Crystals of two elements screened for a wanted band gap

The aim was to find, among 16 crystals of two elements, a crystal with a band gap of 3.9 eV within 0.2 eV. Calculations used HSE06 in VASP, one candidate after another. We took the structures from earlier relaxations with PBE. The table lists the mean atomic mass of each candidate, which was already known.

```
candidate,mean atomic mass (u)
NiAs2 (Pa-3),69.5
Si3Ge (P2/m),39.2
GeSn (wurtzite),95.7
FeP2 (Pnnm),39.3
BAs (NiAs type),42.9
CrSi2 (P6_422),36.1
TiO2 (P2_1/c),26.6
CdTe (NiAs type),120.0
NaS (P-62m),27.5
MgO (Pm-3n),20.2
AgTe (Pnma),117.7
GeF2 (Pnma),36.9
GaAs (rock salt),72.3
WS3 (P6/mmm),70.0
K2Se3 (Cmc2_1),63.0
GeO2 (P6_322),34.9
```

Earlier results for crystals of two elements show that those with a higher mean atomic mass mostly have a smaller band gap. We used this to guide the choice.

We began with GaAs, which gives 0.0 eV.

The value is too low. The next candidate, TiO2, has a lower mean atomic mass of 26.6 u and gives 3.8 eV.

Its value matches 3.9 eV within the tolerance, so this crystal is the one we looked for.